The task is to find, among 12 crystals that contain tantalum, a crystal with a formation energy of −0.5722 eV/atom. The tolerance is 0.0200 eV/atom. The calculations use PBE in VASP, one candidate at a time.

Earlier calculations give the mean nearest-neighbour distance of each candidate. The table lists them.

| candidate | mean nearest-neighbour distance (Å) |
|---|---|
| Ta5WN3 (Cm) | 2.135 |
| BaTaAl4Au4 (P4mm) | 2.665 |
| Ti2Ta2VC5 (R-3m) | 2.174 |
| Ba2ScTaO6 (Pmm2) | 2.174 |
| TaSnS2 (P6_3/mmc) | 2.576 |
| TaNbAu2S6 (Pmc2_1) | 2.388 |
| TaMoB2 (R-3m) | 2.251 |
| TaAg (Cmmm) | 2.760 |
| TaNb3Si8 (C222) | 2.557 |
| TiTa2WSi4 (Pmm2) | 2.627 |
| Ta8Co3Ni (P422) | 2.564 |
| TaWN2 (Imm2) | 2.206 |

Among crystals that contain tantalum, a larger mean nearest-neighbour distance mostly goes with a higher formation energy. Earlier results show this. We use it to choose the next candidate.

Ta8Co3Ni is the first candidate. It gives a formation energy of −0.2490 eV/atom.

This is above the target. A smaller mean nearest-neighbour distance should help. TaNbAu2S6 has a mean nearest-neighbour distance of 2.388 Å, and its result is −0.5674 eV/atom.

The value meets the target of −0.5722 eV/atom. The search ends with this crystal.